**Matching a wanted Young's modulus within crystals that contain cadmium**

We look for a crystal with a Young's modulus of 42.7 GPa, give or take 2.0 GPa, among 12 crystals that contain cadmium. Each candidate is calculated in turn with PET-MAD-S 1.6 in UPET.

The table below gives the volume per atom for each candidate, taken from earlier calculations.

| candidate | structure | volume per atom (Å³) |
|---|---|---|
| Zn2Cd2HgS5 | R3m | 23.11 |
| Cd2BiAsS6 | P-31c | 25.16 |
| Na2SrCdSb2 | Pmc2_1 | 29.38 |
| CdSiBi2 | P3m1 | 34.59 |
| ZnCdSn2As4 | I-4 | 26.80 |
| AlGa2Cd3Bi3Te3 | Cc | 33.68 |
| CdCu2GeS4 | Aem2 | 19.83 |
| Cd4HgTe5 | I-4 | 35.26 |
| Cd6Hg2Te6SeS | R3m | 33.18 |
| CaCd3Si | P4/nmm | 22.85 |
| AlGa2Cd3Sb3Te3 | Cm | 32.03 |
| Cd3Pt2Sn | R3m | 21.76 |

In crystals that contain cadmium, as earlier results show, the Young's modulus mostly decreases as the volume per atom becomes larger. This served as our guide in the search.

We start with Cd3Pt2Sn, which gives 47.1 GPa.

Too high, so we move to a larger volume per atom. The candidate CaCd3Si has 22.85 Å³ and gives 49.9 GPa.

CaCd3Si did not behave as the rule of thumb predicts, so the volume per atom is not all that counts. The search continues from here. Since the value is too high, the next choice is Cd2BiAsS6, with a larger volume per atom of 25.16 Å³. Its result is 43.1 GPa.

This is the crystal we were looking for, so the search ends here.